Finding the shear strain between [001] and [110] at which TiS2 (Fd-3m) reaches a wanted reflectance at 589 nm

We look for the shear strain between [001] and [110] at which TiS2 (Fd-3m) has a reflectance at 589 nm of 43.6 % (to within 0.1 %), using r2SCAN in VASP. Runs can be performed at 0, +1.12, +2.25 and +3.38 %, but not at any intermediate setting.

The first calculation, at +1.12 %, yields 44.1 %. That is above the target. A second run, at 0 %, gives 44.2 % and shows the direction. Since the value moved away from the target, we turn to +2.25 %, which yields 43.6 %. This matches the target of 43.6 % within the tolerance, so the search ends.